The lattice parameter c of Zn5CdSe3S3 (Cm) depends on the share of S replaced by Te. We look for the share of S replaced by Te at which it equals 7.02 Å, within 0.02 Å. All runs use Stillinger-Weber in LAMMPS. The calculations are limited to the settings 0, 33.3, 66.7 and 100 %.

We begin at 100 %. The result is 7.29 Å. The first setting lies at the end of the range. Its value is too high. So the search continues on the one side that is left, with 33.3 %. This gives 7.02 Å. The tolerance is met. The search took two runs.